Locating a crystal with a specified minimum direct gap among crystals that contain nitrogen

Of 10 crystals that contain nitrogen, the aim was to identify one with a minimum direct gap of 2.44 eV, to within 0.08 eV. The minimum direct gap was obtained with PBE in Quantum ESPRESSO 7.5, candidate by candidate. The volume per atom of each candidate was already known from earlier calculations and is listed below.

\begin{tabular}{lrr}
\hline
candidate & structure & volume per atom (Å³) \\
\hline
Zr2N2O & P1 & 13.01 \\
AlBN2 & P-4m2 & 8.19 \\
Si5GeN8 & Pm & 10.96 \\
HfSiGeN4 & Cm & 11.39 \\
Y6GaInN8 & C2/m & 13.90 \\
Ge3N4 & P31c & 12.80 \\
Sc7InN8 & R-3m & 11.66 \\
ScGa2B3N6 & P3m1 & 9.19 \\
YN & NiAs type & 15.11 \\
CuAgN2O4 & Cm & 16.32 \\
\hline
\end{tabular}

Earlier results for crystals that contain nitrogen showed that those with a larger volume per atom mostly had a smaller minimum direct gap, and this guided the choice of candidates.

The calculation for Sc7InN8, the first candidate, gave 1.12 eV. To bring the value up, the search moved to a smaller volume per atom: AlBN2, with 8.19 Å³, gave 3.08 eV. A straight line through the last two results gave about 9.32 Å³ for the volume per atom at the target. The candidate left closest to this was ScGa2B3N6, at 9.19 Å³, and it gave 2.49 eV. This crystal therefore matched the target of 2.44 eV, and the search was complete after three runs.